Which of the crystals of space group P1 has the wanted transverse speed of sound

Among 11 crystals of space group P1, we look for one with a transverse speed of sound of 2.18 km/s ± 0.04 km/s. Candidates are calculated one by one with Stillinger-Weber in LAMMPS 22 Jul 2025. Already known for every candidate is its mean atomic mass:

\begin{tabular}{lr}
\hline
candidate & mean atomic mass (u) \\
\hline
ZnCd6HgSe8 & 98.3 \\
Cd5Hg3Te6SeS & 127.5 \\
Zn4TeSe2S & 72.4 \\
ZnCd8Hg3Se10S2 & 100.8 \\
ZnCd2HgS4 & 77.4 \\
Zn2Cd3HgTe6 & 119.5 \\
Zn3Cd2HgS6 & 67.8 \\
Zn4Te2SeS & 78.5 \\
Zn3CdHg2S6 & 75.2 \\
ZnCd2Hg3Te6 & 138.1 \\
Hg4TeSeS2 & 134.1 \\
\hline
\end{tabular}

Earlier results for crystals of space group P1 show that those with a higher mean atomic mass mostly have a lower transverse speed of sound. This guides the choice. The search starts with Zn4Te2SeS, which gives 2.50 km/s. Too high, so next a crystal with a higher mean atomic mass: ZnCd6HgSe8, at 98.3 u. It gives 2.22 km/s. This matches the target of 2.18 km/s, so this crystal is the one sought. The search ends after two runs.